The aim is to find, by calculation with HSE06 in VASP, the biaxial strain in the (0001) plane for which the minimum direct gap of Zn3Hg3SeS5 (P3m1) equals 0.48 eV within 0.02 eV. Before these calculations, all structures were relaxed with PBEsol. Calculations are available at -2, -1, 0, +1 and +2 % and at no other settings.

The first run, at 0 %, gives 0.60 eV. With only one value, and that one above the target, the direction of the next step is not yet known. A run at +2 % is therefore added, giving 0.72 eV. Drawing a straight line through the two latest points, one expects the target at roughly −2.0 %. At −2 %, the nearest setting available, the calculation gives 0.42 eV. A straight line through the last two runs reaches the target at about −1.2 %. The nearest available setting is −1 %, which gives 0.52 eV. For the target of 0.48 eV, the search ends without a match. The adjacent settings −2 % and −1 % fall on either side of it, neither within the tolerance. Closest is −1 %, at 0.52 eV, and a straight line between the two results meets the target near −1.4 %.